To find which of 12 crystals of three elements has an effective hole mass of 1.32 mₑ within 0.08 mₑ, I calculated the candidates one by one with PBE+D3(BJ) in VASP. The structures used here are those obtained from an earlier relaxation with PBEsol. For reference, the candidates and their minimum direct gap, known from earlier calculations, are:

| candidate | minimum direct gap (eV) |
|---|---|
| K6ICl5 (Cmmm) | 4.6 |
| Mg5TeS4 (R3m) | 1.2 |
| SrCa2F6 (P-3m1) | 7.4 |
| CaLi4N2 (I4_1/amd) | 1.6 |
| Cu5BrCl4 (I4/mmm) | 1.4 |
| SiGe3O8 (R-3) | 1.7 |
| Li5BrCl4 (I4/mmm) | 6.1 |
| Tl3Cu5O4 (Cm) | 0.4 |
| SiGe3O8 (P2/m) | 2.2 |
| AlGa2As3 (P-4m2) | 0.8 |
| Si3GeO8 (P3) | 4.8 |
| BaLi4N2 (I4_1/amd) | 1.1 |

Among crystals of three elements, a larger minimum direct gap has mostly gone with a larger effective hole mass in earlier results, and I chose candidates accordingly. The effective hole mass of Si3GeO8, the first candidate, is 1.92 mₑ. The value is above the target. Moving to a smaller minimum direct gap, I calculated SiGe3O8 (P2/m), whose minimum direct gap is 2.2 eV, and found 1.29 mₑ. The search therefore ends here, with this crystal as the one sought.